Searching crystals that contain selenium for a given effective hole mass

The search covers 13 crystals that contain selenium. Target: an effective hole mass of 0.7 mₑ, within 0.1 mₑ. Each candidate is calculated in turn, with rVV10 in the unnamed plane-wave code. Known values of the band gap, from earlier calculations, are as follows:

| candidate | band gap (eV) |
|---|---|
| H27SeC17 (P-1) | 2.41 |
| Sc2Ge2Se2S3 (P3m1) | 0.98 |
| Bi4Te2Se3S (Pm) | 0.58 |
| H8Se3C16 (P2_12_12_1) | 2.36 |
| Sn2SeS (Amm2) | 0.45 |
| Ge2SnPbSe3S (Cm) | 0.73 |
| ScSbTe2Se (R3m) | 0.79 |
| MgSc2Se4 (R-3m) | 1.42 |
| Pb2SeS (Amm2) | 0.68 |
| Ge7SnSe7S (Pm) | 0.71 |
| Ge3Sn2Pb3Te2Se6 (Cm) | 0.74 |
| ThSe2S (Pm) | 0.97 |
| GeSn2Pb5Te2Se6 (Cm) | 0.70 |

Among crystals that contain selenium, a larger band gap mostly goes with a larger effective hole mass. Earlier results show this. The choice of candidate follows it.

Candidate one is Ge3Sn2Pb3Te2Se6. Result: 0.5 mₑ.

The value lies below the target. A candidate with a larger band gap is needed. ScSbTe2Se, at 0.79 eV, gives 0.2 mₑ.

The result for ScSbTe2Se moved away from the target. This goes against the rule of thumb. The band gap alone does not decide the outcome. We continue with Sc2Ge2Se2S3, whose band gap is larger at 0.98 eV, because the last result is too low. This yields 0.7 mₑ.

This crystal meets the target of 0.7 mₑ. The search stops.